## Finding the biaxial strain in the (001) plane that gives Rb2PtI6 (Fm-3m) a chosen density

We want the biaxial strain in the (001) plane at which Rb2PtI6 (Fm-3m) has a density of 5.506 g/cm³, within 0.020 g/cm³. To find it, runs are made with PET-MAD-S 1.6+D3(BJ) in UPET. Runs are possible at -3, -1.5, 0 and +1.5 % and at no other settings.

We begin at -1.5 %, which gives 5.469 g/cm³.

The value so far is too low. Since stretching a crystal usually lowers its density, the next setting to try is -3 %, which gives 5.548 g/cm³. Since -3 % and -1.5 % are adjacent settings whose results lie on opposite sides of 5.506 g/cm³, and neither is close enough, no setting satisfies the tolerance. The best available is -1.5 %, which gives 5.469 g/cm³. Linear interpolation suggests the target would lie at about -2.2 %.